Here we search among 11 crystals that contain germanium for one with a mean nearest-neighbour distance of 2.4184 Å, within 0.0200 Å. Each candidate is calculated in turn with mBEEF in VASP.

The table below lists the known mean atomic mass of each candidate.

```
candidate  structure  mean atomic mass (u)
LiCo2Ge      Heusler                 49.36
GeTe             R3m                100.11
GeSeS         P4/mbm                 61.22
InNi4Ge3       Im-3m                 70.94
Si6Ge5C         P31m                 45.31
SiGeO4           I-4                 27.45
Ge3Sn          P-4m2                 84.15
Ga2GeSe        I-42d                 72.76
AlNi4Ge3       Im-3m                 59.96
GaNi4Ge3       Im-3m                 65.30
GeSn            Pmma                 95.67
```

Among crystals that contain germanium, a higher mean atomic mass has mostly gone together with a larger mean nearest-neighbour distance in earlier results. This helps us decide which candidate to try.

GaNi4Ge3 goes first, with a mean nearest-neighbour distance of 2.5100 Å.

To bring the result down, we choose AlNi4Ge3, whose mean atomic mass is lower at 59.96 u. The calculation gives 2.5014 Å.

The result is above the target, so we pick a crystal with a lower mean atomic mass. LiCo2Ge, at 49.36 u, gives 2.3830 Å.

The results so far and the rule that guided the search indicate that the crystal we are after should have a mean atomic mass between 49.36 u and 59.96 u. None of the untried candidates falls in that range, so the search ends here without a match. The closest result was that of LiCo2Ge, at 2.3830 Å.